Which biaxial strain in the (110) plane gives Ti2Al3RhRu4 (P4mm) the mean nearest-neighbour distance we want?

For Ti2Al3RhRu4 (P4mm), which biaxial strain in the (110) plane gives a mean nearest-neighbour distance of 2.5657 Å, within 0.0030 Å? I find out by running PBEsol calculations in VASP 6.6.1. You can choose among -2.25, -1.5, -0.75 and 0 %, since these are the settings at which runs can be done.

Starting at 0 %, I obtain 2.5854 Å. The value so far is too high. Since stretching a crystal usually moves its atoms apart, I know which side to search on, and I try -0.75 % next. It gives 2.5661 Å. This is within the tolerance of the target, so I stop here after two runs.